On the biaxial strain in the (100) plane required for a prescribed in-plane stress of ZrPtSe4 (P2/c)

For ZrPtSe4 (P2/c), the biaxial strain in the (100) plane is sought that yields an in-plane stress of 0.78 GPa, with a tolerance of 0.09 GPa. Answers are obtained from PET-MAD-S 1.6+D3(BJ) calculations carried out with UPET. In the present work, only the settings -1, -0.5, +0.5 and +1 % were accessible to calculation.

A first calculation is made at −1 %, giving −0.91 GPa. The current value is too low. As more stretching needs more tensile stress, the appropriate next setting is +0.5 %, for which the calculation returned 0.43 GPa. From a linear estimate through the last two points, the target is expected near +0.89 %. We therefore run at +1 %, the closest available setting, and obtain 0.81 GPa. The value thus meets the target of 0.78 GPa within the stated tolerance, and the search ends here after three runs.